So, for Sr2MgH6 (P-3m1), we're looking for the thickness of a film with (10-10) faces where the band gap comes out at 1.182 eV, within 0.020 eV. Each run is a PBEsol calculation in VASP 6.6.1. Our options for the calculation are 4.7, 9.4, 14.1 and 18.7 Å. Any answer has to be one of these.

First we try 18.7 Å, which gives 1.641 eV. Look at where we started: an end of the range, and the value was already too high. Only one direction is left, so we go to 14.1 Å, which gives 1.607 eV. We moved toward the target but fell short. Continuing in the same direction to 4.7 Å gives 1.171 eV. So we are within the tolerance of the target and can stop here.